Target elastic constant C11 within crystals of two elements

Goal: find which of 16 crystals of two elements has an elastic constant C11 of 351.8 GPa, within 8.0 GPa. We calculate the elastic constant C11 one candidate at a time with PET-OMAD-S in UPET.

The table below gives the volume per atom of each candidate, taken from earlier calculations.

```
candidate	structure	volume per atom (Å³)
Al3Pt	P-6m2	15.57
ZrAu2	I4/mmm	18.21
Ni3Si	Cu3Au type	10.37
TaNb	R-3m	18.16
Si3Ge	P-4m2	20.60
TiCu	R-3m	13.78
Cd2Si	antifluorite	21.47
YZn5	P6/mmm	16.23
Si7Sn	R3m	21.60
CsI	CsCl type	45.62
VSe	WC type	14.83
LaIn	CsCl type	29.28
Sc2Fe	I4/mcm	17.83
LaMg2	cubic Laves	27.31
LiGa	Fd-3m	14.57
Ti2C	Fd-3m	13.02
```

Among crystals of two elements, a larger volume per atom mostly goes with a lower elastic constant C11 in earlier results. We use that to guide the choice.

Run 1 is LaMg2, and the elastic constant C11 comes out as 54.4 GPa. That falls short. Trying a smaller volume per atom with Ni3Si (10.37 Å³) gives 347.2 GPa. This one fits 351.8 GPa within the tolerance, so the search ends here after two runs.